## YHF (half-Heusler): setting the volume per atom by pressure

At what pressure does the volume per atom of YHF (half-Heusler) reach 12.60 Å³, within 0.10 Å³? Calculations with MACE-MPA-0 in MACE 0.3.16 answer this. The choice of settings is fixed. Calculations can be done at 0, 4, 8 and 12 GPa, and at no other values.

The first run, at 0 GPa, gives 13.70 Å³. We know that pressure lowers the volume per atom. The current value is too high. This points to 8 GPa as the next setting. The result is 12.37 Å³. One side of the target is at 0 GPa, the other at 8 GPa. The run at 4 GPa, between them, gives 12.95 Å³. So no available setting works. The neighbours 4 GPa and 8 GPa bracket 12.60 Å³, but both results fall outside the tolerance. 8 GPa is closest, with 12.37 Å³. A straight line through the two results meets the target at roughly 6.4 GPa.